Setting the share of Cd replaced by Zn for a given Young's modulus of CdS (zinc blende)

For CdS (zinc blende), the share of Cd replaced by Zn is to be found at which the Young's modulus comes to 49 GPa, with a tolerance of 2 GPa. The runs are done with PBEsol in VASP. The runs are restricted to 0, 25, 50, 75 and 100 %.

First, 75 % is tried. This gives 74 GPa. The value is too high. Since the direction is not yet known, 50 % is tried next, and 66 GPa is obtained. The search is continued in the same direction, to 25 %. This gives 57 GPa. A straight line through the last two runs reaches the target at about 3 %. The nearest available setting, 0 %, gives 48 GPa. This result is accepted, as it falls within the tolerance of the target. The search required four runs.